Finding the pressure that gives Si2Sn3Pb3 (Pmm2) a target mean nearest-neighbour distance

Which pressure gives Si2Sn3Pb3 (Pmm2) a mean nearest-neighbour distance of 2.717 Å, to within 0.002 Å? Runs with r2SCAN in VASP settle the question. You can run the calculation only at 0, 0.5, 1 and 2 GPa.

The first run, at 0 GPa, gives 2.753 Å. The current value is too high. From physics we know that pressure usually brings the atoms closer together, so 0.5 GPa is the sensible next choice. It yields 2.743 Å.

A straight line through the two latest points meets the target at roughly 1.80 GPa. At 2 GPa, the nearest setting, the result is 2.717 Å. That meets the target within the tolerance. The search ends here, after three runs.